The aim here is a formation energy of -0.82 eV/atom for Na3SbS4 (I-43m), accurate to 0.01 eV/atom, and the setting to vary is the share of Na replaced by K. All runs use PBE+D4 in CP2K. We should keep in mind that runs can only be made at the following settings: 0, 33.3, 66.7 and 100 %.

We begin at 66.7 % and obtain -0.90 eV/atom. The result lies below the target, and one run alone does not tell us the direction. At 100 % we get -0.94 eV/atom. A straight line through the last two runs reaches the target at about 0 %. The nearest available setting is 0 %, and it gives -0.82 eV/atom. The result is close enough to the target of -0.82 eV/atom, and no further runs are needed.